Task: set the biaxial strain in the (001) plane so that the maximum zone-centre phonon frequency without LO shift of Y2C3N6 (C2/m) is 2099 cm⁻¹, within 2 cm⁻¹. Method: PBEsol. Program: the unnamed code. The choice of setting is limited to -2.4, -1.2, 0, +1.2 and +2.4 %.

The first run, at 0 %, gives 2081 cm⁻¹.

This is too low. The direction is not yet known, so a second run is made at -1.2 %. It gives 2090 cm⁻¹.

A straight line through the last two runs reaches the target at about -2.4 %. The nearest available setting is -2.4 %. It gives 2098 cm⁻¹.

This lies within the tolerance. The search is complete after three runs.